Question: at what pressure does the density of Te (P3_121) reach 7.836 g/cm³, within 0.060 g/cm³? I answered this with PBE+D3(BJ) calculations in VASP. Only 0, 2, 4 and 8 GPa can be run, and nothing in between.

I began at 0 GPa and got 6.614 g/cm³. The last value is too low, and pressure raises the density. The next setting is therefore 4 GPa, with a result of 7.221 g/cm³. The last two runs, joined by a straight line, reach the target at roughly 8.1 GPa. At 8 GPa, the nearest possible setting, the result is 7.822 g/cm³. This meets the target within the tolerance. Total: three runs.